Goal: find among 14 crystals that contain platinum a crystal whose basal-plane product of resistivity and mean free path is 15.668 ×10⁻¹⁶ Ω m², within 0.400 ×10⁻¹⁶ Ω m². Each candidate was calculated separately with PBEsol in VASP.

Earlier calculations had given the Fermi velocity for every candidate, as shown in the following table.

| candidate | mean Fermi velocity (×10⁵ m/s) |
|---|---|
| MnPt (P4/mmm) | 4.972 |
| AuPt3 (I4/mmm) | 3.186 |
| AgPt (WC type) | 8.682 |
| Cu2PtRh (I4/mmm) | 2.544 |
| NiPtRu2 (P-6m2) | 3.108 |
| AlNiPt (I4mm) | 5.211 |
| Pt3Re (I4/mmm) | 5.204 |
| PdPt (R-3m) | 3.490 |
| BaCdPt (P-6m2) | 5.655 |
| Cu2AgPt (R3m) | 8.763 |
| PtTe2 (CdI2 type) | 5.823 |
| CoNiPt (P3m1) | 3.314 |
| TaPt (P4/nmm) | 5.162 |
| PtRu (P4/nmm) | 5.370 |

Among crystals that contain platinum, a higher Fermi velocity had mostly gone with a larger basal-plane product of resistivity and mean free path in earlier results, and we chose candidates accordingly.

For Cu2PtRh, the first candidate, the result was 5.399 ×10⁻¹⁶ Ω m². The value was below the target. We moved to a higher Fermi velocity and took PtTe2 (5.823 ×10⁵ m/s), which gave 15.610 ×10⁻¹⁶ Ω m². It was within the tolerance, so this crystal was the one sought and the search stopped.